We want to find, among 12 crystals of three elements, one with a density of 9.436 g/cm³ (within 0.300 g/cm³). Each candidate is calculated in turn using MACE-MPA-0 in MACE 0.3.16.

Here is the mean atomic mass of every candidate, which is already available.

```
candidate,mean atomic mass (u)
Si2CO6 (C222),18.24
TaAlN2 (P3m1),58.99
Ca6InAg (P-6m2),57.89
Hf2AlC (P6_3/mmc),98.99
Al3Ni2Cu3 (P4mm),48.62
Cu2AgIr (I-4m2),106.80
Al2InP3 (Cmc2_1),43.62
SiSnPb4 (P3m1),162.60
AlIn5N6 (R3),57.09
SrSnO3 (P6_3/mmc),50.87
Al3InAs4 (I4/mmm),61.93
Mo6SiAs (Pm-3),84.84
```

Earlier results for crystals of three elements suggest that a higher mean atomic mass usually goes with a higher density, and we use that to guide the choice. For the first calculation I took Al3InAs4. The result is 5.197 g/cm³. Too low, so the next choice is Cu2AgIr, whose mean atomic mass is higher at 106.80 u. The result is 12.591 g/cm³. A straight line through the last two results puts the target at a mean atomic mass of about 87.65 u. Of the remaining candidates, Mo6SiAs is closest, at 84.84 u, and it gives 9.320 g/cm³. With this result the crystal counts as a match for 9.436 g/cm³, and no further candidates need to be checked.